**Locating a target minimum direct gap for Si (diamond) by varying the biaxial strain in the (110) plane**

For Si (diamond), the aim is a minimum direct gap of 2.314 eV, within 0.040 eV, and the quantity to be varied is the biaxial strain in the (110) plane. The calculations were carried out at the LDA level in Elk. Structural relaxation had been carried out in advance with PBEsol. Calculations are, however, available only at 0, +1.2, +2.4 and +3.6 %, so the answer must be drawn from these settings alone.

We begin at +2.4 %, which gives 2.097 eV.

As the value is below the target and the direction is not yet known, a second point is taken at 0 %, giving 2.529 eV.

Drawing a straight line through the two most recent results, one expects the target at roughly +1.2 %. At +1.2 %, the nearest available setting, the value is 2.307 eV.

This falls within the tolerance, and the search concludes after three runs.